For FeCoNiPt (Pmmm) I look for the biaxial strain in the (001) plane at which the volume per atom comes to 12.32 Å³, within 0.02 Å³, using PBE calculations in VASP 6.6.1. For this question I work with the settings -1, 0, +1 and +2 % only, because those are the ones at which a run can be done.

To start, I take 0 % and get 12.45 Å³. The value so far is too high. Since stretching a crystal usually gives it more volume, I move to −1 %, which gives 12.32 Å³. This is close enough. The answer is −1 %, where the value is 12.32 Å³.